Screening films with (100) faces for a target electron affinity

We seek a crystal with an electron affinity of 2.95 eV, within 0.09 eV, among 9 films with (100) faces. Each candidate is calculated in turn with LAK, using VASP 6.6.1. The geometries used here come from an earlier relaxation with PBEsol. For each candidate, earlier calculations provide the band gap. They are summarised below.

| candidate | crystal structure | film | band gap (eV) |
|---|---|---|---|
| LiGaO2(100) | Pna2_1 | 13.5 Å | 2.57 |
| LaCuSeO(100) | P4/nmm | 8.0 Å | 1.67 |
| GaInAs2(100) | Pmn2_1 | 4.2 Å | 1.89 |
| NaMgAs(100) | P4/nmm | 10.9 Å | 1.32 |
| PbCl2(100) | Pnma | 15.1 Å | 3.35 |
| SiGeO4(100) | Pmn2_1 | 8.4 Å | 1.85 |
| Mg3ZnSnO5(100) | – | 9 Å, Sn at the surface | 1.09 |
| SrLaGaO4(100) | I4mm | 9.6 Å | 3.14 |
| Al6SbAs2P3(100) | C2 | 12.0 Å | 1.39 |

Among films with (100) faces, a larger band gap mostly goes with a smaller value of the electron affinity, according to earlier results. The search uses this relation.

The calculation begins with LaCuSeO(100) and yields 2.00 eV. Since the result is too low, a candidate with a smaller band gap is chosen. Mg3ZnSnO5(100) has a band gap of 1.09 eV and gives 4.34 eV. Drawing a straight line through the two latest results gives a band gap of roughly 1.43 eV. Among those left, Al6SbAs2P3(100) lies nearest, at 1.39 eV. It yields 4.19 eV. The search ends without a match. The results so far and the rule that guided the search put the band gap of the wanted crystal between 1.39 eV and 1.67 eV. None of the untried candidates falls in that range. The closest result was that of LaCuSeO(100), at 2.00 eV.